The question here is what biaxial strain in the (110) plane brings the mean nearest-neighbour distance of HgAl2Se4 (I-4) to 2.4438 Å, to within 0.0020 Å. Calculations with PBEsol in SIESTA 5.4.2 answer it. Calculations were possible at -3, -1.5, 0, +1.5 and +3 %, and at no other settings.

Starting at -1.5 % gives 2.4544 Å. Stretching a crystal usually moves its atoms apart. Given that the value is too high, -3 % is the sensible next setting, and it gives 2.4445 Å. That meets the target of 2.4438 Å within the tolerance. The search is finished.